The question is which of 9 crystals that contain vanadium has a static permittivity of 13.33, within 2.00. The static permittivity was calculated for one candidate at a time, with PBEsol in VASP 6.6.1. From earlier calculations, the minimum direct gap is already available for all candidates:

\begin{tabular}{lr}
\hline
candidate & minimum direct gap (eV) \\
\hline
VInO4 (P2/c) & 1.64 \\
VGa3O7 (R3m) & 3.32 \\
VBO4 (I-4) & 2.96 \\
VTl3Se4 (I-43m) & 1.51 \\
BiVO4 (P4/nbm) & 1.37 \\
LaLuV2O8 (I-4m2) & 2.93 \\
V2ZnO6 (C2/m) & 2.20 \\
Sr2ScVO6 (I4/m) & 1.43 \\
VIn2PO8 (Amm2) & 2.96 \\
\hline
\end{tabular}

The choice of the next candidate is guided by earlier results for crystals that contain vanadium, in which a larger minimum direct gap mostly coincided with a lower static permittivity.

For the first candidate, VGa3O7, the static permittivity comes out as 10.61. That is too low, so the next candidate should have a smaller minimum direct gap: VBO4, at 2.96 eV. It gave 7.31. For VBO4, the outcome departed from the target instead of approaching it, indicating that the minimum direct gap is only a rough guide. Since the result is below the target, I chose a crystal with a smaller minimum direct gap, namely LaLuV2O8 (2.93 eV), which gave 12.77. The result agrees with 13.33, which identifies this crystal as the one sought.